The question is at which biaxial strain in the (001) plane the density of HfV2 (cubic Laves) reaches 9.839 g/cm³, within 0.005 g/cm³. Calculations with PBEsol in Quantum ESPRESSO provide the answer. Only the settings -2, -1, 0, +1 and +2 % can be examined, as the runs are restricted to these values.

Starting at 0 %, the calculation gives 9.907 g/cm³. Because stretching a crystal usually lowers its density, a result that is too high points to the side of the range where +2 % lies, and the run at that setting gave 9.840 g/cm³. This lies within the tolerance, and the search ended there.